Selecting a crystal from crystals that contain phosphorus by its effective hole mass

I search 13 crystals that contain phosphorus for an effective hole mass of 0.349 mₑ, within 0.030 mₑ, calculating each candidate in turn with RPBE in GPAW 26.7.0. The geometries come from a prior relaxation carried out with PBEsol.

I list below the known minimum direct gap of the candidates, as obtained in earlier calculations.

```
candidate         minimum direct gap (eV)
AlInP2 (P3m1)                         1.8
BPC2 (P222_1)                         0.7
YPS4 (I-4)                            2.2
Si2As3PO14 (P1)                       2.7
InPS4 (I-4)                           2.6
B2PN (P3m1)                           0.9
ScGaP2 (P3m1)                         1.6
Ga2InAsP2 (P3m1)                      0.9
ZnGeP2 (I-42d)                        1.5
LaPS4 (I-4)                           2.1
ZnSnP2 (I-42d)                        1.0
ZnSiP2 (I-42d)                        1.4
AlGaInP3 (P3m1)                       1.3
```

I choose the next candidate using a trend seen earlier for crystals that contain phosphorus: where the minimum direct gap is larger, the effective hole mass is mostly larger as well.

The search begins with BPC2. Its effective hole mass is 0.291 mₑ.

Too low, so I move to a larger minimum direct gap and pick B2PN (0.9 eV). The result is 0.315 mₑ.

Drawing a straight line through the last two points, I expect the target near a minimum direct gap of 1.2 eV. I take AlGaInP3, at 1.3 eV the nearest one left, and get 0.264 mₑ.

The result for AlGaInP3 moved away from the target, against the rule of thumb, so the minimum direct gap is not all that counts. I continue the search. The next candidate is ZnSiP2, selected for its larger minimum direct gap of 1.4 eV, since the previous value was too low. Its result is 0.275 mₑ.

Since this falls short, the next candidate should have a larger minimum direct gap. I choose ZnGeP2, at 1.5 eV, and get 0.201 mₑ.

The rule of thumb fails for ZnGeP2: its result is further from the target. So the minimum direct gap does not settle it, and I keep searching. We are below the target, so I chose ScGaP2, which has a larger minimum direct gap (1.6 eV). The calculation gives 0.342 mₑ.

That matches the target of 0.349 mₑ within the tolerance, and I stop after six runs.